At which strain along [110] under uniaxial stress does the volume per atom of ScN (rock salt) come to 11.242 Å³, within 0.008 Å³? Calculations with PBEsol, run in VASP 6.6.1, are used to answer this. Calculations are possible at 0, +0.8, +1.6 and +2.4 % and at no other setting.

At 0 %, the first result is 11.184 Å³.

So far the result is too low. It is known that stretching a crystal usually gives it more volume. The next setting was therefore +1.6 %, which gave 11.296 Å³.

A straight line through the last two runs reaches the target at about +0.83 %. The nearest available setting, +0.8 %, gives 11.239 Å³.

This is within the tolerance of the target, and the search ends.